Among 14 crystals that contain tantalum, one with a shear modulus of 156 GPa, within 5 GPa, is to be found. Candidates are calculated one at a time with PET-OMAD-S in UPET 0.3.1. Earlier calculations give the following values of formation energy for the candidates.

```
candidate	structure	formation energy (eV/atom)
Ta2SiGe	Pmmm	-0.20
TaNbN2	Pmc2_1	-0.91
TiTa	Cmmm	0.05
TiTa2VC4	P2/m	-0.72
TaPtSi2	Pmn2_1	-0.45
TaNbMo2	Cmm2	-0.04
Ti6TaNbSi8	Cmmm	-0.55
TaNbRuW	F-43m	-0.10
TaNb5P6	Pmm2	-1.08
Zr2TaC3	I4/mmm	-0.89
Ta3VC4	Pmmm	-0.62
TiTa4WC6	P3m1	-0.61
ZrTa3Al2C2	P3m1	-0.62
Ta2Nb3WC6	C2/m	-0.52
```

Among crystals that contain tantalum, a higher formation energy has mostly gone with a lower shear modulus in earlier results. The choice is guided by this.

The first candidate is Ta2SiGe, with a shear modulus of 60 GPa. Below target, so the next candidate has a lower formation energy: Zr2TaC3 at -0.89 eV/atom, giving 159 GPa. The target of 156 GPa is met by this crystal. The search is complete after two runs.